I wanted to find the pressure at which Sn3N4 (Fd-3m) has a density of 7.903 g/cm³, give or take 0.020 g/cm³, and used PBEsol in GPAW to get there. Runs are only possible at 0, 3, 6, 9 and 12 GPa, so I'll stick to those.

My first run was at 0 GPa, which gives 7.451 g/cm³.

The current value is too low. I went to 3 GPa because pressure raises the density, and that run returned 7.572 g/cm³.

A linear estimate from the last two runs gives roughly 11.2 GPa, so the next run was at 12 GPa, the closest I can do, with 7.896 g/cm³.

That is within the tolerance, so I stopped there.